Using r2SCAN in VASP 6.6.1, we calculate the density of 8 crystals of space group R3m one by one until a value of 3.81 g/cm³, within 0.10 g/cm³, is found.

Below, each candidate is listed with its known mean atomic mass.

| candidate | mean atomic mass (u) |
|---|---|
| K2BrClO6 | 29.0 |
| ZnCuIN | 67.5 |
| NaScPBr | 44.7 |
| ScInN2 | 46.9 |
| Si8PbC | 44.4 |
| GaAgSn | 98.8 |
| MgSnAs2 | 73.2 |
| CaSnO2 | 47.7 |

Earlier results for crystals of space group R3m link a higher mean atomic mass to a higher density in most cases, and the candidates are chosen accordingly. The calculation begins with ScInN2 and yields 5.17 g/cm³. Since the result exceeds the target, the next candidate has a lower mean atomic mass. This is K2BrClO6 (29.0 u), which gives 2.93 g/cm³. This is below the target, so a crystal with a higher mean atomic mass is next: Si8PbC, with 44.4 u. It gives 3.74 g/cm³. With a result matching 3.81 g/cm³, this crystal is the one sought, identified after three runs.